**Using the pressure to bring the lattice parameter a of LaPd3B (Pm-3m) to a chosen value**

We used Quantum ESPRESSO with PBE to work out which pressure gave LaPd3B (Pm-3m) a lattice parameter a of 4.368 Å, allowing 0.007 Å either way. Only the settings 0, 4, 8 and 16 GPa are admissible for the calculations.

At 0 GPa, the starting point, the calculation gave 4.415 Å. Since pressure usually shortens the lattice parameters, and our value was too high, we went to 4 GPa next. It came out at 4.372 Å. This was close enough to 4.368 Å, so no further runs were needed.